**Selection of a crystal by ionisation energy from films that contain indium**

Target: an ionisation energy of 5.23 eV, within 0.03 eV. Candidates: 12 films that contain indium. Method: PBE+D3(BJ) in SIESTA 5.4.2, one candidate per run. The crystal structures were relaxed beforehand with PBEsol. Previous calculations provide the following band gap for the candidates.

```
candidate,crystal structure,film,band gap (eV)
InSb(110),–,"12 Å, Sb at the surface",0.697
AlIn2Sb3(100),I-4m2,9.1 Å,0.800
In2AsP(110),I-42d,4.2 Å,1.734
GaInSb2(11-20),P3m1,8.9 Å,1.029
GaIn4AsP4(010),Cm,4.1 Å,1.774
AlIn2P3(100),Imm2,8.1 Å,1.426
Al2GaIn2As5(11-20),R3m,6.2 Å,0.390
Ga2InP3(11-20),P3m1,7.9 Å,1.292
In6SbAs2P3(10-10),P31m,6.4 Å,0.908
In5Sb3As2(110),–,"12 Å, As at the surface",0.550
In5Bi2Sb3(110),–,"12 Å, Bi at the surface",0.599
AlInCu2O4(10-10),P-3m1,10.6 Å,0.526
```

For films that contain indium, earlier results link a larger band gap to a higher ionisation energy in most cases. Candidates are chosen with this in mind.

For In5Sb3As2(110), the first candidate, the ionisation energy is 4.55 eV. Since the value is below the target, the search moves to a larger band gap. Ga2InP3(11-20), at 1.292 eV, yields 5.17 eV. By a linear estimate, the target corresponds to a band gap of about 1.364 eV. Among the remaining crystals, AlIn2P3(100) at 1.426 eV is closest. It gives 5.26 eV. The search ends with this crystal.